Question: at which biaxial strain in the (001) plane does the density of Fe2Co2Ni3Pd (Pmm2) reach 9.362 g/cm³, within 0.010 g/cm³? Calculations with PBEsol in VASP 6.6.1 answer it. Runs are possible only at 0, +1, +2 and +3 %.

A run at +1 % opens the search with 9.426 g/cm³. The value so far is too high. Since stretching a crystal usually lowers its density, the next run uses +3 %. It gives 9.294 g/cm³. The linear estimate from the last two runs is about +2.0 %. We run at +2 %, the closest available setting, and get 9.357 g/cm³. The result is close enough to the target of 9.362 g/cm³. The search stops here.